I ask which of 13 crystals of space group C2 has a formation energy of -1.603 eV/atom, within 0.090 eV/atom, and calculate the formation energy for one candidate at a time with r2SCAN in the unnamed code.

The volume per atom of each candidate is known from earlier calculations and is listed below.

```
candidate,volume per atom (Å³)
Zn2Sn2As3P,24.582
Ga2Ag2TeSe3,26.255
Sc4AlGaN6,10.567
TiNbSi3Ge,14.709
In2Ag2TeSe3,29.496
Ag3Au2Pt,16.919
Sn2CO6,11.965
Li4TiCO6,9.924
Al2Ag2TeSe3,26.066
Mg4CdHg5Te10,34.764
Si2SnO6,14.015
YAlSi2O7,10.919
Cd2SiGeAs2P2,23.171
```

I choose candidates with the help of earlier results for crystals of space group C2: in these, the volume per atom and the formation energy mostly rise together, so a larger volume per atom points to a higher formation energy.

1. I start with Sn2CO6 and obtain -1.337 eV/atom.
2. To bring the value down I take Sc4AlGaN6, whose volume per atom of 10.567 Å³ is smaller. It yields -1.656 eV/atom.

The search is complete after two runs, since this is the crystal sought.